### Selecting from crystals that contain indium by effective electron mass

There are 9 candidates, all of them crystals that contain indium. We want one with an effective electron mass of 0.18 mₑ, accurate to 0.02 mₑ. The calculations use LDA, run in CP2K. All crystal structures had been optimized with r2SCAN+D3(BJ) before the calculations. Before starting, we collect the minimum direct gap of each candidate. These results come from earlier calculations and appear in the table below.

| candidate | structure | minimum direct gap (eV) |
|---|---|---|
| Ga3InSe4 | P3m1 | 0.43 |
| InB5N6 | P-62m | 3.18 |
| In2TeSe | C2/m | 0.56 |
| In2Ge4O11 | P-1 | 0.96 |
| Ga5In3Se6S2 | P3m1 | 0.54 |
| GaInS2 | P6_3mc | 0.77 |
| InB6N7 | Fmm2 | 3.26 |
| Ga5InSe6 | Cm | 0.55 |
| Ga2InTeSe2 | Cm | 0.31 |

Earlier results for crystals that contain indium show a trend. Those with a larger minimum direct gap mostly have a larger effective electron mass. We use this to guide the choice.

The search begins with Ga2InTeSe2, which gives 0.08 mₑ. The last result lies below the target. We pick GaInS2, since its minimum direct gap of 0.77 eV is larger. Its result is 0.14 mₑ. We draw a straight line through the last two results. It reaches the target near a minimum direct gap of 1.08 eV. The closest candidate left is In2Ge4O11 (0.96 eV), which gives 0.31 mₑ. Consider the range that the search rule and the earlier results allow. The wanted minimum direct gap lies between 0.77 eV and 0.96 eV. We check the untried candidates against this range. None of them falls inside it. The best result remains 0.14 mₑ, obtained for GaInS2.